**Locating a prescribed Young's modulus within crystals of space group P-4m2**

Among 13 crystals of space group P-4m2, one with a Young's modulus of 45 GPa, within 4 GPa, is wanted. Calculations with PBEsol in VASP treat one candidate at a time. The table below lists the volume per atom of each candidate, as known from earlier calculations.

| candidate | volume per atom (Å³) |
|---|---|
| Be4Te3Se | 20.8 |
| Si11Sn | 21.1 |
| Co2NCl | 12.2 |
| AlGa3As2N2 | 15.9 |
| AlInP2 | 22.7 |
| GaIn2As2P | 25.3 |
| Ca2CdSe2F2 | 19.6 |
| CsKCdSe2 | 34.4 |
| InAgSe2 | 27.3 |
| ZnCdTe2 | 31.0 |
| Cd2SeS | 26.5 |
| CsRbMgSe2 | 34.5 |
| BeHgS2 | 19.1 |

Among crystals of space group P-4m2, a larger volume per atom has in earlier results mostly gone together with a lower Young's modulus. The search draws on this tendency. We begin with Ca2CdSe2F2, which gives 76 GPa. This is too high, so a crystal with a larger volume per atom comes next. It is GaIn2As2P, with a volume per atom of 25.3 Å³, and it gives 82 GPa. The result for GaIn2As2P moved away from the target, against the rule of thumb. The volume per atom is evidently not all that counts. The search continues. The next candidate, ZnCdTe2, has a larger volume per atom of 31.0 Å³, since the last result was too high. It gives 48 GPa. This lies within the tolerance. This crystal is the one that was sought.